Finding the share of S replaced by Se at which BiSI (Pnma) reaches the wanted band gap

At what share of S replaced by Se does BiSI (Pnma) reach a band gap of 3.31 eV, to within 0.02 eV? I run GLLB-SC calculations in GPAW 26.7.0 to answer that. Before these calculations, r2SCAN serves to relax the crystal structures. Keep in mind that the setup allows 0, 25, 50, 75 and 100 % and nothing else.

I start at 75 % and get 2.86 eV. Too low so far, and one point does not show which way to move. A second run at 100 % gives 2.83 eV. The last step goes the wrong way, so I try 50 %, on the other side. It gives 2.87 eV.

Since the last step goes the right way without getting there, I try 25 %, further on, and get 3.07 eV. The step helps but falls short, so 0 % is next. It gives 3.30 eV. This meets the target 3.31 eV within the tolerance, so no further runs are needed.